We want to know at which strain along [001] under uniaxial stress the volume per atom of Zn3BeTe4 (Cm) reaches 28.334 Å³, within 0.020 Å³. We answer this with MACE-MPA-0 calculations in MACE 0.3.16. Runs are available at 0, +1, +2 and +3 % and at no other settings.

Starting at +2 %, we get a result of 28.213 Å³.

The value obtained so far is too low. Since stretching a crystal usually gives it more volume, the next run uses +3 %, which gives 28.327 Å³. This is within the tolerance, so the search is complete.